Finding the pressure that gives ZnSnO2 (P4mm) a chosen lattice parameter a

At which pressure does the lattice parameter a of ZnSnO2 (P4mm) reach 3.9268 Å, within 0.0010 Å? Calculations with PBE+D3(BJ) in VASP answer this. Calculations are available only at 0, 0.5, 1 and 1.5 GPa.

The first run, at 1.5 GPa, gives 3.9125 Å. The value so far is too low. Since pressure usually shortens the lattice parameters, the next setting is 1 GPa, which gives 3.9194 Å.

A linear estimate from the last two runs puts the target near 0.46 GPa. The closest available setting is 0.5 GPa, which gives 3.9263 Å. This is within the tolerance, so the search ends after three runs.

The following table gives every run in the sequence in which it was carried out.

```json
[
  {"pressure (GPa)": 1.5, "a (Å)": 3.9125},
  {"pressure (GPa)": 1, "a (Å)": 3.9194},
  {"pressure (GPa)": 0.5, "a (Å)": 3.9263}
]
```